To find which of 14 crystals of the Cu3Au type reaches a Young's modulus of 96.4 GPa within 5.0 GPa, we ran PET-OMAD-S calculations in UPET, one candidate at a time. The volume per atom of each candidate was already known from earlier calculations and is listed below.

```
candidate  volume per atom (Å³)
Al3Ir                     14.29
Pt3Ge                     14.95
SnPb3                     29.11
TiPd3                     14.46
Cu3Pt                     12.32
Ag3Au                     16.65
HfZn3                     15.85
Au3Rh                     15.98
Ag3Pt                     16.06
HgPd3                     15.65
Ag3Rh                     15.80
TaZn3                     14.45
ScAl3                     16.86
Ag3Sn                     18.17
```

Among crystals of the Cu3Au type, a larger volume per atom had mostly gone with a lower Young's modulus in earlier results, and we chose candidates accordingly. The search began with Al3Ir. Its Young's modulus was 124.4 GPa. The value was above the target. We moved to a larger volume per atom and took Au3Rh (15.98 Å³), which gave 87.0 GPa. The last two results, on a straight line, pointed to a volume per atom of about 15.56 Å³. Among those left, HgPd3 (15.65 Å³) was nearest. Its result was 94.8 GPa. That matched the target of 96.4 GPa, and no further crystals were checked.